For AlN (wurtzite), we vary the pressure until the minimum direct gap matches 4.22 eV within 0.01 eV. All runs use PBEsol in ABINIT 10.8.3. The available settings are limited to 0, 1.5, 3, 4.5 and 6 GPa.

We start at 1.5 GPa and obtain 4.17 eV. Since one run alone does not reveal the direction and the value is too low, we try 0 GPa next and obtain 4.10 eV. From a straight line through the two most recent runs, the target lies at roughly 2.6 GPa. At 3 GPa, the closest available setting, we find 4.22 eV. This value is within the tolerance, which ends the search.